# Finding the pressure at which MnFeNiPt (Pmmm) reaches the wanted lattice parameter c

We want to know at which pressure the lattice parameter c of MnFeNiPt (Pmmm) comes to 3.677 Å, give or take 0.001 Å. The calculations were done with PBEsol in GPAW 26.7.0. I should say that runs are possible at 0, 1.5, 3 and 4.5 GPa and at nothing in between.

Starting at 0 GPa, the result was 3.692 Å.

Up to now the value is too high. It is known that pressure usually shortens the lattice parameters. Following that, the search moves on to 1.5 GPa, where the result is 3.686 Å.

Since the last step helped but didn't go far enough, I continued to 3 GPa. The result was 3.679 Å.

That step went the right way but not far enough, so the next run was at 4.5 GPa, further on. It gave 3.673 Å.

The search ends without a setting that meets the tolerance. The target of 3.677 Å falls between the results for 3 GPa and 4.5 GPa, which are neighbours among the available settings, yet neither is close enough. The nearer one is 3 GPa, with 3.679 Å, and a straight line between the two results reaches the target at about 3.5 GPa.